At which strain along [100] under uniaxial stress does SiO2 (C2) attain a transverse strain of -0.13 % within 0.03 %? I address this question with Vashishta in LAMMPS. For this question I was limited to -2, -1, +1 and +2 %.

I begin at +2 %, where I find -0.30 %. At this point my result was too low. It is known that a crystal that is stretched in one direction usually shrinks across it, so the next setting I chose was -1 %, and it yielded 0.15 %. Drawing a straight line through the two most recent results, I place the target at about +0.9 %. The calculation at +1 %, the closest setting available, yields -0.15 %. The result agrees with -0.13 % within the tolerance, which concluded the search. In total I made three runs.